# Which pressure puts the density of In4GeC2 (R3m) where I want it

Using rev-vdW-DF2 in VASP, I vary the pressure until the density of In4GeC2 (R3m) is 6.6 g/cm³ to within 0.1 g/cm³. My runs have to be done at one of 0, 2, 4 and 8 GPa.

I started at 0 GPa and got 6.3 g/cm³. Result is too low. From physics, pressure raises the density. Next I ran 4 GPa, and it gave 6.8 g/cm³. The last two runs, joined by a straight line, point to about 2.4 GPa. The closest I can take is 2 GPa, which gives 6.6 g/cm³. This is within tolerance, so the search ends after three runs.

For the record, these are all the runs in the order they were made.

```
pressure (GPa)  density (g/cm³)
0                           6.3
4                           6.8
2                           6.6
```